## Matching a required density within a set of crystals of space group R3m

One candidate at a time, PET-MAD-S 1.6 calculations in UPET give the density of 11 crystals of space group R3m, until one reaches 5.325 g/cm³ within 0.100 g/cm³.

The mean atomic mass of each candidate is already known and is listed below.

| candidate | mean atomic mass (u) |
|---|---|
| HfTi3CN3 | 47 |
| Be4CdSe2S3 | 40 |
| Si3Sn | 51 |
| Al2AsP | 40 |
| ZnBeSe2 | 58 |
| Zn4PbTe4Se | 106 |
| Zn5Te2Se2S | 77 |
| HgCdTe2 | 142 |
| ZnSiN2 | 30 |
| Na2Hf3Cl8 | 67 |
| Cd2PI | 96 |

In crystals of space group R3m, the density is mostly higher when the mean atomic mass is higher, as earlier results show. The search uses this trend to pick candidates.

1. Calculation of Na2Hf3Cl8 comes first and gives 4.752 g/cm³.
2. Since the value is below the target, a crystal with a higher mean atomic mass is chosen next. This is Zn5Te2Se2S, at 77 u, and it gives 5.268 g/cm³.

This crystal is the one that was looked for, and the search ends after two runs.